Tuning the density of Zn3Cd3Te2C2 (Cmm2) by biaxial strain in the (001) plane

Goal: find the biaxial strain in the (001) plane that brings the density of Zn3Cd3Te2C2 (Cmm2) to 6.41 g/cm³ within 0.01 g/cm³, using PBE calculations in VASP. Only the following settings can be run: 0, +1.2, +2.4 and +3.6 %.

The first run, at 0 %, gives 6.49 g/cm³. The value so far is too high. Since stretching a crystal usually lowers its density, I moved to +1.2 %, which gave 6.40 g/cm³. The result is within tolerance of the target, so no further runs are needed. Total: two runs. An interpolation between the runs puts the exact value of 6.41 g/cm³ at about +1.07 %.